The task is to find the share of Sn replaced by Ge at which Sn2Bi2O7 (Fd-3m) has a mean nearest-neighbour distance of 2.0560 Å, within 0.0060 Å. Calculations with SevenNet-l3i5+D3(BJ), run in SevenNet, provide the answer. The available runs cover 0, 25, 50, 75 and 100 % and nothing in between.

A first run at 75 % returns 2.0312 Å.

This falls short of the target, but with only one result the direction is unclear. A second run at 50 % gives 2.0552 Å. The value meets the target of 2.0560 Å within the tolerance. The search is complete after two runs.